Target: a longitudinal speed of sound of 5.6 km/s, within 0.1 km/s. Candidates: 13 crystals of two elements. Each is calculated in turn with PBEsol in VASP. The mean atomic mass of each candidate is already known:

| candidate | structure | mean atomic mass (u) |
|---|---|---|
| NiN | zinc blende | 36.35 |
| Ge2Sn | I4_1/amd | 87.99 |
| ZnAg | P4/mmm | 86.62 |
| NiW3 | Cu3Au type | 152.55 |
| Mg3Cd | Cu3Au type | 46.33 |
| Ga2S3 | R-3c | 47.13 |
| Co3Au | Cu3Au type | 93.44 |
| MgCu2 | cubic Laves | 50.47 |
| CoCu | P4/nmm | 61.24 |
| NiB | CsCl type | 34.75 |
| HfBe | CsCl type | 93.75 |
| PdPt | P4/mmm | 150.75 |
| BaSi2 | CdI2 type | 64.50 |

For crystals of two elements, earlier results indicate that the longitudinal speed of sound is mostly lower where the mean atomic mass is higher. The search uses this to decide which candidate to try.

First candidate: NiN, with 6.7 km/s.

The result is above the target. Ge2Sn has a higher mean atomic mass (87.99 u) and is tried next. It gives 4.3 km/s.

By a straight line through the two latest results, the target lies near a mean atomic mass of 60.02 u. CoCu is closest among the rest, at 61.24 u, and gives 5.6 km/s.

This is the crystal searched for. The search ends.